### Which pressure gives CoNiIrSi6 (I4mm) the wanted volume per atom

Goal: find the pressure at which the volume per atom of CoNiIrSi6 (I4mm) reaches 13.46 Å³, within 0.04 Å³. Calculations with PBE in VASP 6.6.1 are used to answer this. Available settings for the runs: 0, 3, 6 and 12 GPa, and no others.

Run 1, at 0 GPa, comes out at 13.91 Å³. With the value too high and the fact that pressure lowers the volume per atom, 3 GPa is the next setting to run. It yields 13.66 Å³. Drawing a straight line through the two latest results puts the target at about 5.4 GPa, so 6 GPa is used as the nearest available setting. Result: 13.44 Å³. That is within tolerance, so the search stops here.